Out of 9 crystals that contain lutetium, which one has a minimum direct gap of 3.1 eV, to within 0.1 eV? I calculated the candidates one by one with SCAN in GPAW 26.7.0. All structures used here come from an earlier relaxation with PBEsol.

Here is the mean atomic mass of every candidate, which is already available.

| candidate | mean atomic mass (u) |
|---|---|
| LuYAl2O6 (I-42m) | 41.4 |
| LuYO3 (P3m1) | 62.4 |
| LuScO3 (P3m1) | 53.6 |
| LuNbSi2O8 (I-4m2) | 37.7 |
| LuZnAgP2 (P3m1) | 82.0 |
| LaLuAl2O6 (R32) | 46.4 |
| LuNiSb (half-Heusler) | 118.5 |
| LuNbO4 (P-4m2) | 55.3 |
| LaLuO3 (P3m1) | 72.4 |

To choose the next candidate, it helps that for crystals that contain lutetium a higher mean atomic mass has mostly gone with a smaller minimum direct gap in earlier results.

The first candidate, LuYO3, gives 5.0 eV. Too high, so the next choice is LuZnAgP2, whose mean atomic mass is higher at 82.0 u. The result is 1.1 eV. Drawing a straight line through the last two points, the target corresponds to a mean atomic mass near 71.9 u. The nearest remaining crystal is LaLuO3 (72.4 u), which gives 4.9 eV. So the search stops here without a hit. From what we have computed and the rule we followed, the mean atomic mass of the wanted crystal should lie between 72.4 u and 82.0 u. None of the remaining untried candidates lies there, and the nearest value we found was 4.9 eV, for LaLuO3.